The question was at which strain along [0001] under uniaxial stress the transverse strain of B2SbP (R3m) reaches 0.447 %, within 0.040 %. I answered it with PBEsol calculations in Quantum ESPRESSO. Only -3, -1.5, +1.5 and +3 % are available as settings for these runs.

Starting at +3 %, the calculation gave -0.333 %.

With the current value too low, and given that a crystal that is stretched in one direction usually shrinks across it, the sensible next step was -1.5 %. It produced 0.201 %.

A linear estimate from the last two runs gives about -3.6 %. Running at -3 %, the nearest setting available, gave 0.425 %.

With that, the target of 0.447 % is met within the tolerance, and the search is done.